The question here is which of 15 crystals of three elements has a minimum direct gap of 3.631 eV, within 0.100 eV, with the minimum direct gap calculated for one candidate at a time at the LDA level in SIESTA 5.4.2. All crystals were first relaxed at the rev-vdW-DF2 level, and these structures were then used throughout. The following table records the mean atomic mass, already known for every candidate.

```
candidate  structure  mean atomic mass (u)
ZnSnTe2          R3m                   110
MoSeS         P6_3mc                    69
ZnSn7O8           Cm                    64
MgSn3O4         P4mm                    56
GeBi2Te4        R-3m                   143
Al3B5N8         Pmm2                    15
Ge2SeS        P2_1/m                    64
Y2Ge2Te5       P-3m1                   107
Sn3PbO4           Cm                    78
MgGeTe3           Pm                    96
Ge8Se7S           Cm                    73
WO2F2           Cmcm                    51
Ga2Ge2O5       P-3m1                    41
AlB2N3          C2/m                    15
MgSnO2        P4/nmm                    44
```

Earlier results for crystals of three elements show that those with a higher mean atomic mass mostly have a smaller minimum direct gap, and this trend guided the choice of candidates.

Y2Ge2Te5 is taken as the first candidate and yields 0.940 eV. Since the target is undershot, the next candidate is Al3B5N8, whose mean atomic mass is lower at 15 u, and it returns 3.551 eV. This crystal is therefore the one that was sought, and the search ended there.